Goal: find the thickness of a film with (110) faces at which MgSiN2 (I-42d) has an ionisation energy of 5.271 eV, within 0.020 eV. We use PW91 calculations in Quantum ESPRESSO. The crystal structures were relaxed with PBE before these calculations. The data set covers 4.9, 6.5, 8.2 and 9.8 Å and no other settings.

The first run, at 4.9 Å, gives 5.051 eV. The first run used a setting at one end of the range. Its result was too low. Only settings on one side are left. The next run uses 8.2 Å and gives 5.339 eV.

The target lies between the results at 4.9 Å and 8.2 Å. So the next run is at 6.5 Å, between them. It gives 5.261 eV. The result is within the tolerance, so no further run is needed.